# Identification among crystals that contain zinc of a crystal with a given maximum zone-centre phonon frequency without LO shift

From a set of 15 crystals that contain zinc, a crystal with a maximum zone-centre phonon frequency without LO shift of 397.3 cm⁻¹ (tolerance 20.0 cm⁻¹) is sought. The calculations are carried out with r2SCAN in the unnamed code, for one candidate at a time.

The table below gives the known mean atomic mass for every candidate.

```
candidate,structure,mean atomic mass (u)
Zn5Cd2Se7,R3m,78.9
CaMg2ZnCd2S6,Cm,47.6
ZnO,R3m,40.7
Zn2GeSnO6,R3,41.8
ZnGeAs2,I-42d,72.0
ZnAgPt2,Pmmm,140.9
ZnPt,WC type,130.2
ZnTe,P6_3mc,96.5
MgHf2ZnO6,R3,54.3
Zn2SeS,Pmn2_1,60.4
MgZn2,cubic Laves,51.7
MgZnO2,Cmmm,30.4
ZnHgTeSe,P3m1,118.1
ZnAu2GeTe2Se2,P1,118.1
MgZn2S3,Cmc2_1,41.9
```

The search is guided by earlier results for crystals that contain zinc: in these, a higher mean atomic mass is mostly accompanied by a lower maximum zone-centre phonon frequency without LO shift.

The first candidate is ZnHgTeSe, whose maximum zone-centre phonon frequency without LO shift comes out as 174.2 cm⁻¹.

This lies below the target. With its lower mean atomic mass of 72.0 u, ZnGeAs2 is calculated next and gives 271.6 cm⁻¹.

Too low. The search turns to CaMg2ZnCd2S6, whose mean atomic mass of 47.6 u is lower, and finds 368.2 cm⁻¹.

The straight line defined by the last two results meets the target at a mean atomic mass of approximately 40.2 u. The next calculation is therefore for ZnO, whose mean atomic mass of 40.7 u is the closest available, and it gives 557.8 cm⁻¹.

Linear estimation from the two latest results points to a mean atomic mass near 46.5 u. The remaining candidate closest to this is MgZn2S3 (41.9 u), for which the result is 384.2 cm⁻¹.

This lies within the tolerance around the target of 397.3 cm⁻¹, so this crystal is the one sought. The search required five runs.